## Matching a chosen work function within a set of films with (111) faces

We want to find, among 12 films with (111) faces, one with a work function of 4.22 eV give or take 0.06 eV. Each candidate is calculated in turn using the unnamed code with PBE. The table below lists the mean nearest-neighbour distance of each candidate, taken from earlier calculations.

| candidate | crystal structure | film | mean nearest-neighbour distance (Å) |
|---|---|---|---|
| MnNi6Pt(111) | – | 8 Å, Mn at the surface | 2.523 |
| Pd(111) | fcc | 11.4 Å | 2.783 |
| W(111) | bcc | 10.1 Å | 2.611 |
| PdSe2(111) | Pa-3 | 7.3 Å | 2.516 |
| Tl2WCl6(111) | Fm-3m | 5.8 Å | 2.568 |
| Ta(111) | bcc | 10.5 Å | 2.748 |
| Ti3Au(111) | Cu3Au type | 9.3 Å | 2.846 |
| In(111) | bcc | 8.8 Å | 3.237 |
| LiAl3(111) | Cu3Au type | 16.3 Å | 2.813 |
| La3In(111) | Cu3Au type | 5.9 Å | 3.346 |
| Ga2Fe3Ni3(111) | – | 8 Å, Ni at the surface | 2.498 |
| FeNi6Pt(111) | – | 8 Å, Fe at the surface | 2.499 |

In earlier results for films with (111) faces, the work function was mostly smaller where the mean nearest-neighbour distance was larger. We use that to pick the next candidate.

The first candidate is Tl2WCl6(111), and its work function comes out at 4.48 eV.

That is too high, so we move to a crystal with a larger mean nearest-neighbour distance: W(111), at 2.611 Å. It gives 4.22 eV.

The result lies within the tolerance, which makes this crystal the answer.